## Minimum direct gap of crystals that contain fluorine: search for a target value

The aim is a crystal among 13 crystals that contain fluorine whose minimum direct gap is 11.81 eV, within 0.20 eV. The minimum direct gap is obtained with PBE0@PBE in GPAW 26.7.0 for one candidate after another. The crystal structures were relaxed beforehand with r2SCAN.

The table lists the known mean atomic mass of every candidate.

```json
[
  {"candidate": "NaSbF6 (Fm-3m)", "mean atomic mass (u)": 32.34},
  {"candidate": "PbClF (P4/nmm)", "mean atomic mass (u)": 87.22},
  {"candidate": "BeF2 (P3_121)", "mean atomic mass (u)": 15.67},
  {"candidate": "HgF2 (fluorite)", "mean atomic mass (u)": 79.53},
  {"candidate": "CaF2 (P4/mmm)", "mean atomic mass (u)": 26.02},
  {"candidate": "KNa2InF6 (Fm-3m)", "mean atomic mass (u)": 31.39},
  {"candidate": "CaF2 (rutile)", "mean atomic mass (u)": 26.02},
  {"candidate": "CaF2 (Pnma)", "mean atomic mass (u)": 26.02},
  {"candidate": "CaF2 (Pmc2_1)", "mean atomic mass (u)": 26.02},
  {"candidate": "TlAsF6 (R-3)", "mean atomic mass (u)": 49.16},
  {"candidate": "Cs2LiLaF6 (Fm-3m)", "mean atomic mass (u)": 52.57},
  {"candidate": "NbO2F (P4/mmm)", "mean atomic mass (u)": 35.98},
  {"candidate": "Na2ClF (P4/mmm)", "mean atomic mass (u)": 25.11}
]
```

Earlier data on crystals that contain fluorine show that the minimum direct gap is mostly smaller where the mean atomic mass is higher. This holds for crystals that contain fluorine and directs the search. For CaF2 (Pnma), the first candidate, the minimum direct gap comes out as 10.78 eV. The result falls short of the target. BeF2, whose mean atomic mass is lower at 15.67 u, follows and gives 11.78 eV. The search ends with this crystal, which meets the target of 11.81 eV after two runs.